**Locating a target lattice thermal conductivity at 300 K among crystals of three elements**

A crystal with a lattice thermal conductivity at 300 K of 15.8 W/(m K), within 3.0 W/(m K), was searched for among 12 crystals of three elements. To this end, the lattice thermal conductivity at 300 K was computed with UPET, using PET-MAD-S 1.6, for one candidate at a time. Values of the Debye temperature are available from earlier calculations for all candidates and are collected in the following table.

```
candidate,elastic Debye temperature (K)
Ca3AsCl3 (Pm-3m),355.68
Sc3GaN4 (R-3m),763.59
BaCa2Sb2 (P-3m1),214.67
Zn5Cd2Se7 (R3m),240.94
YGaN2 (P-4m2),389.09
Al5Sb2As3 (Imm2),333.26
Ga2In3As5 (Imm2),265.34
MgZn4O5 (I-4m2),419.03
MgZnSe2 (Pmc2_1),261.30
Ca3PCl3 (Pm-3m),393.87
GaB3P4 (P-43m),782.72
TiSnC2 (P-4m2),453.38
```

Among crystals of three elements, a higher Debye temperature has been found in earlier results to go mostly with a higher lattice thermal conductivity at 300 K, and the selection was guided accordingly.

1. The first candidate was BaCa2Sb2, for which a lattice thermal conductivity at 300 K of 2.8 W/(m K) was obtained.
2. Since the value fell short of the target, Ga2In3As5, with a higher Debye temperature of 265.34 K, was calculated next, yielding 14.8 W/(m K).

This crystal is therefore the one that was sought, and the search was ended.